We want the minimum direct gap of SiC (wurtzite) to come to 2.894 eV, within 0.040 eV, by changing the thickness of a hydrogen-capped film with (11-20) faces. Calculations with LDA in VASP 6.6.1 show when it does. Before these calculations, the structures had been relaxed with a different method, r2SCAN. Only the settings 4.6, 6.2, 7.7 and 9.2 Å are available for runs.

We start at 6.2 Å and get 3.272 eV. That is too high, and one run does not show which way to go, so we try 9.2 Å. It gives 2.696 eV. The runs at 6.2 Å and 9.2 Å lie on either side of the target, so we go to 7.7 Å between them and get 2.895 eV. This meets the target within the tolerance, and the search ends.

The runs described above appear below in the same order as they were made.

```
thickness (Å)  minimum direct gap (eV)
6.2                              3.272
9.2                              2.696
7.7                              2.895
```